### Ge7SnSe8 (Cm): setting volume per atom by biaxial strain in the (001) plane

This search looks for the biaxial strain in the (001) plane at which the volume per atom of Ge7SnSe8 (Cm) comes to 25.69 Å³, to within 0.06 Å³. rVV10 calculations, run in the unnamed plane-wave code. Runs are possible only at 0, +0.8, +1.6 and +2.4 %.

First run at 0 % gives 25.53 Å³. As stretching a crystal usually gives it more volume, a value that is too low calls for a step toward +0.8 %. That run gives 25.84 Å³. 0 % and +0.8 % are adjacent settings whose results enclose 25.69 Å³. Neither is within tolerance, so the search stops without a match. +0.8 % is nearer, at 25.84 Å³. By linear interpolation the target would be reached at about +0.41 %.